This section searches 14 crystals that contain tin for one with a volume per atom of 10.6 Å³, to within 0.6 Å³. Candidates are calculated one at a time with PBE in the unnamed code.

The following table gives the mean atomic mass of each candidate, which is known beforehand.

| candidate | mean atomic mass (u) |
|---|---|
| MgCdSn2PbS5 (Fmm2) | 74.16 |
| Si9Sn (I-4m2) | 37.15 |
| K2SnBr6 (P4/mnc) | 75.15 |
| In4Au6SnBi (C2/m) | 164.07 |
| Ni3Cu3Sn2 (Pm) | 75.52 |
| Al5Au4Sn3 (P-42m) | 106.58 |
| Ni7Si2Sn2 (P3m1) | 64.04 |
| Mg4SnO5 (R-3m) | 29.59 |
| HfNbSnO6 (Imm2) | 54.01 |
| GaSn3 (Fm-3m) | 106.46 |
| ZrHf2SnS8 (R3m) | 68.62 |
| GeSn2C (Pmm2) | 80.52 |
| YPt2SnP (P4/nmm) | 125.75 |
| Zn2SnO4 (Pbam) | 44.78 |

Among crystals that contain tin, earlier results show that those with a higher mean atomic mass mostly also have a larger volume per atom. This trend guided the choice of candidates.

The first candidate is Si9Sn, and its volume per atom comes out as 21.8 Å³.

With the result too high, Mg4SnO5 is chosen next for its lower mean atomic mass of 29.59 u. It gives 10.9 Å³.

This value meets the target within the tolerance, so this crystal is the one being looked for.